# Density of states near the Fermi level of TiBe (CsCl type) versus share of Be replaced by Ru: search for a target value

We search for the share of Be replaced by Ru that brings the density of states near the Fermi level of TiBe (CsCl type) to 0.44 states/eV per atom, within 0.01 states/eV per atom, using r2SCAN calculations in VASP 6.6.1. The underlying structures come from a prior relaxation with PBEsol. Calculations are available only at 25, 50, 75 and 100 %.

We start at 100 % and obtain 0.25 states/eV per atom. With the value of the first run too low at the extreme setting, the search can proceed in one direction only. It continues with 50 %, giving 0.41 states/eV per atom. The step was too small. Going further, to 25 %, gives 0.44 states/eV per atom. This satisfies the target within tolerance, and the search ends.